# Volume per atom across crystals of three elements: finding a suitable candidate

This search covers 11 crystals of three elements. The goal is a volume per atom of 14.2 Å³ within 0.8 Å³, and candidates are calculated one after another using r2SCAN in VASP 6.6.1.

For each candidate the mean atomic mass is known in advance. The values are as follows.

```
candidate  structure  mean atomic mass (u)
CdPbO3           R-3                 73.52
GaAlSb2          R3m                 85.06
Ti2NiIr      Heusler                 86.66
CsAsTe2       P4/mbm                115.76
Ag2Hg4Pd3       Fmm2                148.60
TaNbAs4           Cm                 95.59
Co3NiSi4          R3                 43.48
TaWO4         Pmn2_1                 71.46
Ca2MgTe3       P-3m1                 81.21
In2HgSe4         I-4                106.59
In4SbN3         Pmm2                 77.88
```

In earlier results for crystals of three elements, candidates with a higher mean atomic mass mostly showed a larger volume per atom. That trend guides the selection here.

First up is GaAlSb2, with a calculated volume per atom of 29.2 Å³. To bring the value down toward the target, we try a lower mean atomic mass. Co3NiSi4, at 43.48 u, gives 10.6 Å³. Since the value is too low, the next choice is TaWO4, whose mean atomic mass of 71.46 u is higher. It yields 11.4 Å³. The result falls short, so we pick Ca2MgTe3, with a higher mean atomic mass of 81.21 u. Its result is 30.4 Å³. According to a straight line through the two most recent results, the target corresponds to a mean atomic mass of about 72.90 u. The candidate closest to this value is CdPbO3, with 73.52 u, and it produces 14.1 Å³. This is close enough to the target, and the search among the candidates ends here after five runs.